# KF (rock salt): setting the uniaxial stress by strain along [001] under uniaxial stress

Goal: find the strain along [001] under uniaxial stress at which KF (rock salt) has a uniaxial stress of 1.345 GPa within 0.200 GPa, using r2SCAN+D3(BJ)-ATM calculations in the unnamed plane-wave code. Sampling is restricted to -2, -1, +1 and +2 %, with nothing in between.

The search begins at -1 %, with a result of -0.836 GPa. It is known that more stretching needs more tensile stress. With the current value too low, that points to +1 %, and the run there gives 0.731 GPa.

Drawing a straight line through the last two points puts the target near +1.8 %, so +2 % comes next and gives 1.368 GPa. The target of 1.345 GPa is met within the tolerance, and the search is complete after three runs.